Out of 10 crystals that contain boron, we want the one with a mean nearest-neighbour distance of 2.27 Å, within 0.02 Å. Calculations use PBE+D4 in CP2K and treat one candidate at a time. The table lists the mean atomic mass of the candidates, which is known in advance.

\begin{tabular}{lrr}
\hline
candidate & structure & mean atomic mass (u) \\
\hline
AlBP2 & Amm2 & 25 \\
AlBN2 & P-4m2 & 16 \\
InBSb2 & P-4m2 & 92 \\
AlBAs2 & Amm2 & 47 \\
AlB2SbN2 & Cm & 33 \\
GaBAs2 & R3m & 58 \\
GaBPN & P-6m2 & 31 \\
AlBN2 & P-3m1 & 16 \\
B3PN2 & Amm2 & 15 \\
BAsPN & P3m1 & 33 \\
\hline
\end{tabular}

Earlier results for crystals that contain boron show that those with a higher mean atomic mass mostly have a larger mean nearest-neighbour distance. We use this to decide which candidate to try next.

1. Starting with BAsPN, we find a mean nearest-neighbour distance of 1.79 Å.
2. As the value falls short of the target, the next candidate is chosen with a higher mean atomic mass. This is GaBAs2 (58 u), which yields 2.18 Å.
3. The result is below target, so InBSb2, with a higher mean atomic mass of 92 u, is next. It gives 2.48 Å.

After three runs, we can close the search without a hit. The results and the guiding rule place the wanted mean atomic mass between 58 u and 92 u, and no remaining candidate lies there. The nearest value we found belongs to GaBAs2, with 2.18 Å.